### Finding the right band gap among crystals of space group Imm2

Which of these 11 crystals of space group Imm2 has a band gap of 1.906 eV, give or take 0.100 eV? We work through them one by one with HSE06 runs in VASP 6.6.1. The structures used here were relaxed with r2SCAN first.

Known mean atomic mass values for the candidates:

| candidate | mean atomic mass (u) |
|---|---|
| Al4AgAu3O8 | 58 |
| HfTiSn2O8 | 49 |
| HfTiPb2O6 | 74 |
| Al2Ga3As5 | 64 |
| Hg7SeS6 | 120 |
| In5Sb3P2 | 100 |
| Au2GeTe3 | 142 |
| HfTi2SnO8 | 43 |
| Si2Ge3Sn | 65 |
| AlGa2N3 | 35 |
| Cd4HgTe5 | 129 |

The choice is guided by earlier results for crystals of space group Imm2, where a higher mean atomic mass mostly came with a smaller band gap.

Run 1 is Cd4HgTe5, and the band gap comes out as 1.085 eV. Too low, so we chose In5Sb3P2, with a lower mean atomic mass of 100 u. It gives 0.385 eV. Not what the rule of thumb predicted: In5Sb3P2 is further off. Mean atomic mass isn't everything here. On to the next. Being below the target, the result calls for a lower mean atomic mass. The next candidate, Al2Ga3As5 at 64 u, gives 1.921 eV. That matches 1.906 eV within the tolerance, so this is our crystal.